To find a maximum gap near the Fermi level of 0.48 eV within 0.05 eV among 12 point defects in crystals that contain zinc, the candidates are calculated one by one with PBE in CP2K 2026.2. The following table reports the distance to the site's neighbours of each candidate from earlier calculations.

```json
[
  {"candidate": "ScZnInO4", "crystal structure": "R3m", "defect": "Ge-doped, cell of 28 atoms", "mean distance to neighbours (Å)": 2.066},
  {"candidate": "Mg2Zn3O5", "crystal structure": "I-4m2", "defect": "20% F", "mean distance to neighbours (Å)": 2.200},
  {"candidate": "ZnCdSe2", "crystal structure": "P3m1", "defect": "Al-doped, cell of 32 atoms", "mean distance to neighbours (Å)": 2.503},
  {"candidate": "ZnAl4SnO8", "crystal structure": "C2/m", "defect": "12.5% N", "mean distance to neighbours (Å)": 1.932},
  {"candidate": "Zn2CdSeS2", "crystal structure": "Cm", "defect": "25% P", "mean distance to neighbours (Å)": 2.451},
  {"candidate": "InGaZnO4", "crystal structure": "R3m", "defect": "14.3% Si", "mean distance to neighbours (Å)": 1.779},
  {"candidate": "MgZnO2", "crystal structure": "P4/mmm", "defect": "Bi-doped, +3% biaxial strain in the (001) plane, cell of 32 atoms", "mean distance to neighbours (Å)": 2.355},
  {"candidate": "MgZnF4", "crystal structure": "Cmmm", "defect": "Al-doped, −2% biaxial strain in the (001) plane, cell of 24 atoms", "mean distance to neighbours (Å)": 1.857},
  {"candidate": "ZnIn2Se4", "crystal structure": "I-42m", "defect": "25% Si", "mean distance to neighbours (Å)": 2.334},
  {"candidate": "ZnHgSiS4", "crystal structure": "I-4", "defect": "Ge-doped, cell of 56 atoms", "mean distance to neighbours (Å)": 2.248},
  {"candidate": "NbZn2BiN4", "crystal structure": "Pm", "defect": "Sn-doped, −0.75% biaxial strain in the (010) plane, cell of 32 atoms", "mean distance to neighbours (Å)": 2.274},
  {"candidate": "Zn2Sn2AsP3", "crystal structure": "C2", "defect": "8.33% S, −1% biaxial strain in the (010) plane", "mean distance to neighbours (Å)": 2.538}
]
```

Among point defects in crystals that contain zinc, a larger distance to the site's neighbours mostly goes with a smaller value of maximum gap near the Fermi level, according to earlier results. The search makes use of this.

For Ge-doped ScZnInO4, the first candidate, the calculation gives 1.32 eV.

Because the result is too high, Sn-doped NbZn2BiN4 is calculated next. Its distance to the site's neighbours of 2.274 Å is larger, and it yields 0.84 eV.

A straight line through the last two results places the target at a distance to the site's neighbours of about 2.430 Å. Of the remaining candidates, Zn2CdSeS2 with 25% P comes closest with 2.451 Å, and it gives 0.54 eV.

From a linear estimate, the target corresponds to a distance to the site's neighbours of about 2.486 Å. The search continues with Al-doped ZnCdSe2, whose distance to the site's neighbours of 2.503 Å is nearest, and obtains 0.46 eV.

The crystal therefore meets the requirement, and no further candidate is examined.